We search 8 crystals of space group P4/m for one with an effective electron mass of 0.445 mₑ to within 0.010 mₑ, computing each candidate in turn with PBEsol in GPAW 26.7.0. Previous calculations provide the following values of minimum direct gap for the candidates:

```
candidate   minimum direct gap (eV)
Sr2ZrSnO6                     3.891
Sr2ZrHfO6                     3.560
Cs2GeSnCl6                    0.479
HfCd2SnO6                     1.322
Cs2SnPbBr6                    0.932
HfGe2SnO6                     1.834
Cs2SnPbI6                     0.714
Sr2ZrPbO6                     1.737
```

Among crystals of space group P4/m, previous calculations indicate that those with a larger minimum direct gap tend to have a larger effective electron mass. The search uses this trend.

1. The first candidate is Cs2GeSnCl6, with an effective electron mass of 0.135 mₑ.
2. The result falls short of the target. We turn to Sr2ZrSnO6, whose minimum direct gap is larger at 3.891 eV, and obtain 0.447 mₑ.

The search concludes with this crystal, which matches the target.